# Among crystals that contain magnesium, a crystal with a given Debye temperature

Among 12 crystals that contain magnesium, the aim is to find one with a Debye temperature of 542 K, within 20 K, by calculating the Debye temperature with SevenNet-0 in SevenNet for one candidate after another. Each candidate's mean atomic mass is known beforehand and appears in the table below.

| candidate | structure | mean atomic mass (u) |
|---|---|---|
| MgFeCo2 | Heusler | 49.5 |
| CaMg2CdTe4 | Cm | 88.9 |
| CaMgSe2 | P4/mmm | 55.6 |
| Mg2HgTe2Se | P3m1 | 97.2 |
| MgMnO3 | R-3 | 25.4 |
| Mg3AsP | Cmme | 35.8 |
| MgZnIn4O8 | F-43m | 48.4 |
| Cs3Mg3BrCl8 | Cm | 55.7 |
| Mg2AlGaIn2O8 | Pm | 35.9 |
| LiMg2Co3O8 | R3m | 25.7 |
| CaLi2MgP2O8 | P-3 | 19.2 |
| Mg3Se2S | P3m1 | 43.8 |

Since earlier results for crystals that contain magnesium show a higher mean atomic mass mostly going with a lower Debye temperature, the candidates are chosen accordingly.

The first candidate is Cs3Mg3BrCl8, and its Debye temperature comes out as 180 K. That is too low, so a crystal with a lower mean atomic mass comes next: CaLi2MgP2O8, whose mean atomic mass is 19.2 u. It gives 546 K. Since this is within the tolerance of the target value, this crystal is the one that was looked for, found after two runs.